Matching a wanted volume per atom within crystals of three elements

This section describes a search over 8 crystals of three elements. The target is a volume per atom of 10.606 Å³, with a tolerance of 0.600 Å³, and each volume per atom is computed with PET-MAD-S 1.6 in UPET, one candidate at a time.

Below are the candidates together with their known mean atomic mass.

```
candidate  structure  mean atomic mass (u)
PdWSi           Fmm2                   106
K3TeH          Pm-3m                    49
Ga3Sb2As       I-4m2                    88
Nb8AsP7           C2                    65
LiTaO3        P4/mbm                    47
Au4SnSb           R3                   171
Li2CuN          P3m1                    23
W3MoO12           P4                    52
```

To choose among the candidates, we relied on a trend seen in earlier results for crystals of three elements: a higher mean atomic mass mostly comes with a larger volume per atom.

The search begins with Ga3Sb2As. Its volume per atom is 26.799 Å³. Too high, so we move to a lower mean atomic mass. The candidate Li2CuN has 23 u and gives 10.719 Å³. This crystal is the one the search was after. Finding it took two runs in total.